In this example we had 11 crystals of space group Pmn2_1 and wanted to find one with an effective hole mass of 1.49 mₑ, within 0.05 mₑ. We calculated the effective hole mass with PBEsol in the unnamed code, one candidate at a time. The band gap of each candidate was already known from earlier calculations. We listed these values in the table below.

| candidate | band gap (eV) |
|---|---|
| ZnAg2SiS4 | 1.326 |
| CsRbPb2I6 | 2.348 |
| RuTeSe | 0.479 |
| ScInN2 | 1.525 |
| CsRbPb2Cl6 | 3.143 |
| In2SeS | 0.597 |
| SiGeO4 | 2.900 |
| Li3PS4 | 2.679 |
| Bi2IBrO2 | 2.055 |
| CsRbPb2Br6 | 2.714 |
| HfGeO4 | 2.074 |

From earlier results we knew that, for crystals of space group Pmn2_1, the effective hole mass mostly rose with the band gap. So when we needed a larger effective hole mass, we looked at candidates with a larger band gap. We began with RuTeSe and obtained an effective hole mass of 0.50 mₑ. Since the value was too low, the next candidate needed a larger band gap. We took HfGeO4 (2.074 eV), which gave 1.77 mₑ. Using a linear estimate from the last two results, we expected the target at a band gap of about 1.722 eV. Among the remaining candidates, ScInN2 was nearest, at 1.525 eV. It gave 1.10 mₑ. The last two results defined a straight line, which met the target at a band gap of about 1.845 eV. We chose Bi2IBrO2 (2.055 eV) as the closest match and obtained 1.49 mₑ. This crystal met the target of 1.49 mₑ within the tolerance, so we stopped.